A target quasiparticle mass enhancement among crystals that contain iron

Which of 11 crystals that contain iron has a quasiparticle mass enhancement of 1.8, within 0.1? We calculate quasiparticle mass enhancement for one candidate at a time, at the PBEsol+DMFT level with w2dynamics. The structures used here come from relaxations with r2SCAN. The calculations assume a paramagnet at 600 K. For each candidate, the maximum instantaneous d-shell moment from earlier calculations is shown below.

| candidate | max. instantaneous moment of a d shell (μB) |
|---|---|
| ScFeCo (Imma) | 2.147 |
| Sc2Al4FeGe2 (I4/mmm) | 1.600 |
| V2Zn5Fe (P-4m2) | 2.367 |
| FeSi (CsCl type) | 1.553 |
| CaFeAsF (P4/nmm) | 1.891 |
| Fe2Sn3Pb (Fmm2) | 2.290 |
| FeRu5Sn6 (C2/m) | 2.774 |
| CaFePF (P4/nmm) | 1.710 |
| TiGa5Fe2 (I4/mmm) | 2.266 |
| Al4FeOs (Pmc2_1) | 1.734 |
| AlFe6SnC2 (P4/mmm) | 1.927 |

The choice of candidates relies on a trend from earlier results for crystals that contain iron: a larger maximum instantaneous d-shell moment mostly goes with a larger quasiparticle mass enhancement.

The calculation for V2Zn5Fe comes first and returns 2.4.

Next is TiGa5Fe2, whose maximum instantaneous d-shell moment of 2.266 μB is smaller. Its result is 4.1.

The result for TiGa5Fe2 moved away from the target, against the rule of thumb, so maximum instantaneous d-shell moment is not the only factor. The search continues. A smaller maximum instantaneous d-shell moment is needed, and FeSi (1.553 μB) is calculated next, returning 1.3.

A straight line through the last two results puts the target at a maximum instantaneous d-shell moment of about 1.680 μB. Closest among those left is CaFePF (1.710 μB), which gives 1.4.

Next is CaFeAsF, whose maximum instantaneous d-shell moment of 1.891 μB is larger. Its result is 1.8.

With this, the crystal sought is found after five runs.